# Target formation energy in crystals of space group P-6m2: a candidate search

A formation energy of -0.223 eV/atom, with a tolerance of 0.050 eV/atom, is to be found among 11 crystals of space group P-6m2. Each candidate is calculated separately with PBEsol in ABINIT 10.8.3.

From earlier calculations, mean nearest-neighbour distance is available for every candidate and is given in the table below.

| candidate | mean nearest-neighbour distance (Å) |
|---|---|
| TiW3N4 | 2.14 |
| BaAlGe | 2.86 |
| Mo2AsP | 2.46 |
| TiGa2Ag | 2.75 |
| Y5GaN6 | 2.25 |
| TiAl2Cu | 2.63 |
| Sc2GaInO6 | 2.03 |
| MgSnO2 | 2.24 |
| Ag3Rh | 2.78 |
| ZrWC2 | 2.23 |
| TaNbN2 | 2.21 |

The choice was guided by a trend seen in earlier results for crystals of space group P-6m2: a larger mean nearest-neighbour distance mostly comes with a higher formation energy. TiW3N4 was calculated first and gives -0.790 eV/atom. The value is too low. A candidate with a larger mean nearest-neighbour distance, Y5GaN6 at 2.25 Å, was calculated next and yields -1.442 eV/atom. Contrary to the rule of thumb, Y5GaN6 moved the result away from the target. Mean nearest-neighbour distance alone does not decide the outcome, and the search goes on. To bring the result up, TiAl2Cu was tried, having a larger mean nearest-neighbour distance of 2.63 Å. It gives -0.249 eV/atom. The result lies within tolerance, so this is the crystal being searched for.